### Screening crystals of space group Imm2 for a specified shear modulus

To find a crystal with a shear modulus of 35.17 GPa, within 6.00 GPa, among 11 crystals of space group Imm2, the candidates are calculated successively with PET-OMat-S in UPET.

The table below lists the mean nearest-neighbour distance of each candidate, taken from earlier calculations.

```
candidate     mean nearest-neighbour distance (Å)
MnZn2Te3                                    2.687
CoNiPtSi6                                   2.347
Si5Ge                                       2.373
VZnNi                                       2.552
Zn3SeS2                                     2.377
B5As2N3                                     1.661
Ga5P4N                                      2.226
Ta3NbN4                                     2.213
CsKBa4As2Br4                                3.363
Ti3MoN2                                     2.034
Si4GeSn5                                    2.573
```

Earlier results for crystals of space group Imm2 show that those with a larger mean nearest-neighbour distance mostly have a lower shear modulus, and this guides the choice of candidates. For B5As2N3, the first candidate, the calculation yields 163.77 GPa. The result lies above the target. A candidate with a larger mean nearest-neighbour distance is therefore selected, namely VZnNi, at 2.552 Å, and its calculation yields 50.83 GPa. On a linear estimate, the target should be met at a mean nearest-neighbour distance near 2.676 Å. MnZn2Te3, with a mean nearest-neighbour distance of 2.687 Å, is the nearest of the remaining crystals and gives 16.01 GPa. A straight line through the preceding two results meets the target at a mean nearest-neighbour distance of approximately 2.613 Å. The candidate closest to this is Si4GeSn5, with 2.573 Å, and it yields 33.64 GPa. This crystal is therefore the one sought, and the search ends.